Among 10 crystals that contain hydrogen, a crystal is sought with an elastic constant C44 of 33.3 GPa, within a tolerance of 0.9 GPa. The elastic constant C44 of each candidate is calculated in turn with PBE, using VASP.

The candidates, together with their formation energies from earlier calculations, are listed below.

| candidate | formation energy (eV/atom) |
|---|---|
| LiScCoH5 (P4/nmm) | -0.39 |
| TiH2 (I4/mmm) | -0.49 |
| InH2F (P4/mmm) | -0.61 |
| NaH (rock salt) | -0.19 |
| Na2HCl (R-3m) | -0.97 |
| KNaHI (P4mm) | -0.77 |
| Ca2HN (P-3m1) | -0.72 |
| GaH3 (Fd-3m) | 0.24 |
| LuH2Cl (P6/mmm) | -1.06 |
| ScH2F (P4/mmm) | -1.43 |

For crystals that contain hydrogen, earlier results suggest that a higher formation energy usually accompanies a higher elastic constant C44, and the candidates are chosen with this in mind.

For InH2F, the first candidate, the calculation yields 11.0 GPa. This result is too low, so a crystal with a higher formation energy is taken next: GaH3, with a formation energy of 0.24 eV/atom. It gives 32.8 GPa. The result matches the target of 33.3 GPa, so this crystal is the one sought.